For 10 films with (110) faces that contain nitrogen, the aim is to find one with an ionisation energy of 5.63 eV (tolerance 0.08 eV). The ionisation energy was obtained one candidate at a time, using r2SCAN in VASP.

From earlier calculations, mean nearest-neighbour distance is available for every candidate and is given in the table below.

```
candidate      crystal structure                    film  mean nearest-neighbour distance (Å)
LiSi2N3(110)              Cmc2_1                   9.2 Å                               1.7357
Al3As2N(110)                   –  12 Å, N at the surface                               2.1917
HfMoN2O2(110)               C2/m                   3.7 Å                               1.8979
AlN(110)             zinc blende                   7.8 Å                               1.8360
ScN(110)             zinc blende                   5.1 Å                               2.0429
Al2InN3(110)              Cmc2_1                   4.9 Å                               1.8723
Al2Ga3N5(110)                  –  8 Å, Al at the surface                               1.9851
Mg3BN3(110)               P4/mmm                   6.5 Å                               1.7421
ScInN2(110)               P4/mmm                   9.1 Å                               2.2321
NbN(110)                  I4_1md                   7.1 Å                               2.1348
```

The choice was guided by a trend seen in earlier results for films with (110) faces that contain nitrogen: a larger mean nearest-neighbour distance mostly comes with a lower ionisation energy.

The search begins with NbN(110). Its ionisation energy comes out as 2.76 eV. Too low a value is obtained, so the search moves to a smaller mean nearest-neighbour distance. LiSi2N3(110), at 1.7357 Å, gives 5.66 eV. This crystal meets the tolerance and is the one that was looked for.